Finding the biaxial strain in the (001) plane that gives CrMoO6 (Amm2) a chosen band gap

In this part I wanted to find out at which biaxial strain in the (001) plane the band gap of CrMoO6 (Amm2) reaches 2.96 eV, within 0.01 eV. To answer this I ran calculations with HSE06 in Quantum ESPRESSO 7.5. The atomic positions and cell shapes come from a relaxation that I had done before with r2SCAN. Only -1.5, -0.75, 0, +0.75 and +1.5 % could be used as settings in my runs.

For a starting point I chose +1.5 %. This gave 2.72 eV. Since I had started at one end of the range and the result was too low, I could only move in one direction. I chose +0.75 % next, and it gave 2.79 eV. I drew a straight line through my last two results, which crosses the target near -1.07 %. The nearest setting available was -0.75 %, giving 2.90 eV. The straight line through the two most recent points meets the target at about -1.57 %, so I chose -1.5 % as the nearest possible setting. This gave 2.96 eV. Since this lies within the tolerance, I took it as the final result and stopped.